Ni3Ru (Pmmn): matching a target mean nearest-neighbour distance by varying the shear strain between [001] and [100]

The task was to set the shear strain between [001] and [100] so that Ni3Ru (Pmmn) had a mean nearest-neighbour distance of 2.5080 Å, within 0.0003 Å. Calculations with CHGNet 0.3.0 in the chgnet package answered it. We could run the calculations at 0, +1.12, +2.25 and +3.38 % and at no other settings.

At +2.25 %, the first run gave 2.4985 Å. The value lay below the target. One run could not tell us which way to move. At 0 %, we got 2.5089 Å. The target lay between the results at 0 % and +2.25 %. So we tried +1.12 %, between them. It gave 2.5081 Å. That met the tolerance. The search was over after three runs.